Search among crystals of space group P3m1 for a given maximum zone-centre phonon frequency without LO shift

We search 11 crystals of space group P3m1 for a maximum zone-centre phonon frequency without LO shift of 862.5 cm⁻¹, within 20.0 cm⁻¹. One candidate is calculated at a time, with GFN1-xTB in tblite 0.8.0.

The following table gives the known mean nearest-neighbour distance of the candidates. All values are from earlier calculations.

```
candidate  mean nearest-neighbour distance (Å)
AlIn3As3P                                2.516
Si4GeSn                                  2.445
Si3PbC4                                  1.948
W2Mo2TeS7                                2.455
Si6GeSn5                                 2.489
Ge3Sn4Pb                                 2.654
Si7Ge5                                   2.451
Al3BAs2P2                                2.255
AlB3As3N                                 1.948
TaW2MoS8                                 2.432
AlB3PN3                                  1.702
```

The search relies on a rule for crystals of space group P3m1. From earlier results, those with a larger mean nearest-neighbour distance mostly show a lower maximum zone-centre phonon frequency without LO shift.

First we calculate W2Mo2TeS7. The maximum zone-centre phonon frequency without LO shift is 447.8 cm⁻¹.

This is too low. So a crystal with a smaller mean nearest-neighbour distance is next: Si3PbC4, with 1.948 Å. It gives 858.3 cm⁻¹.

The target is met by Si3PbC4, with 858.3 cm⁻¹, after two runs.